## Ag3AsO3 (R3c): setting the density by biaxial strain in the (0001) plane

The question is which biaxial strain in the (0001) plane brings the density of Ag3AsO3 (R3c) to 7.22 g/cm³, within 0.01 g/cm³. Calculations with SevenNet-0 in SevenNet 0.13.0 answer it. The set of possible settings is limited to -2, -1, 0, +1 and +2 %.

At 0 %, the first result is 7.29 g/cm³.
So far the result is too high. Since stretching a crystal usually lowers its density, the next setting is +1 %. It gave 7.22 g/cm³.
This is within the tolerance. The search ends.